## Target longitudinal speed of sound within a set of crystals that contain tungsten

Which of 11 crystals that contain tungsten has a longitudinal speed of sound of 5.43 km/s, within 0.09 km/s? We calculate the longitudinal speed of sound for one candidate at a time, with PBEsol in the unnamed code.

The candidates and their known mean atomic masses are listed below.

| candidate | structure | mean atomic mass (u) |
|---|---|---|
| TiAgRuW | P4mm | 110 |
| CuIr2W | P4/mmm | 158 |
| Ti2TaW | Heusler | 115 |
| W2SiC | Pmm2 | 102 |
| IrWO4 | I4_1md | 73 |
| VWC2 | P-3m1 | 65 |
| WMoGeC | P3m1 | 91 |
| Ni2Pt2W | C2/m | 138 |
| Al5RhWMo | P4/mmm | 65 |
| Ta3AgPtW3 | Pmmm | 175 |
| Ta2WMoC4 | Amm2 | 86 |

Among crystals that contain tungsten, a higher mean atomic mass has mostly gone with a lower longitudinal speed of sound in earlier results, and the choice follows this.

1. Ta3AgPtW3 comes first and gives 4.48 km/s.
2. Too low. We move to a lower mean atomic mass and take Ni2Pt2W (138 u), which gives 5.03 km/s.
3. Linear estimate from the last two results: mean atomic mass about 111 u. Nearest remaining: TiAgRuW, with 110 u, giving 4.85 km/s.
4. TiAgRuW goes against the expected trend and lands further from the target, so more than mean atomic mass matters here. The search continues. Since the value is too low, we pick WMoGeC, whose mean atomic mass is lower at 91 u. The result is 6.44 km/s.
5. The last two results, joined by a straight line, point to a mean atomic mass near 103 u. Among those left, W2SiC at 102 u is closest, and it gives 5.49 km/s.

That matches the target of 5.43 km/s, so this crystal is the one sought. The search ends after five runs.